The aim is to find the thickness of a hydrogen-capped film with (110) faces that brings the band gap of SiC (zinc blende) to 1.518 eV with a tolerance of 0.050 eV. Calculations are carried out at the PBE level in ABINIT. The search is restricted to the discrete settings 6.2, 10.8, 15.5 and 20.1 Å.

Starting at 15.5 Å, we obtain 1.692 eV. The value so far is above the target. To establish the direction of change, a second run is made at 6.2 Å, returning 2.460 eV. The last step went the wrong way, so 20.1 Å, on the other side, is tried next, returning 1.551 eV. The result agrees with 1.518 eV to within the tolerance, so the search ends here, after three runs in total.